Using SevenNet-0 in SevenNet, we look for the biaxial strain in the (100) plane that gives Cu2SnPbTe4 (I-4) a volume per atom of 33.78 Å³, within 0.02 Å³. Only a discrete set of settings can be examined here, namely 0, +0.8, +1.6 and +2.4 %.

The search starts at +0.8 %, where the calculation gives 33.61 Å³.

It helps here to recall that stretching a crystal usually gives it more volume. The value obtained so far is too low, so the next run uses +1.6 %, on the side this indicates, and yields 33.73 Å³.

The last step went the right way but not far enough, so the next run is made further on, at +2.4 %. It gives 33.82 Å³.

No available setting reaches 33.78 Å³ within the tolerance. The target lies between the results for the neighbouring settings +1.6 % and +2.4 %, but neither result is close enough. The closer of the two is +2.4 %, with 33.82 Å³. A straight line between the two results reaches the target at about +2.04 %.